## Value of the biaxial strain in the (001) plane for a chosen density in Re2Cl5O4 (P1)

The density of Re2Cl5O4 (P1) should reach 4.39 g/cm³, within 0.01 g/cm³. The biaxial strain in the (001) plane needed for this is found from r2SCAN+rVV10 calculations in VASP. Calculations are available only at the following settings: -0.75, 0, +0.75 and +1.5 %.

Starting at +1.5 %, the value comes out as 4.27 g/cm³. The result is too low, and because stretching a crystal usually lowers its density, the next setting is +0.75 %. It yields 4.31 g/cm³.

By a linear estimate, the target lies at about -0.75 %. The next run uses the nearest available setting, -0.75 %, and gives 4.39 g/cm³. The target of 4.39 g/cm³ is thus met within the tolerance, and the search stops here.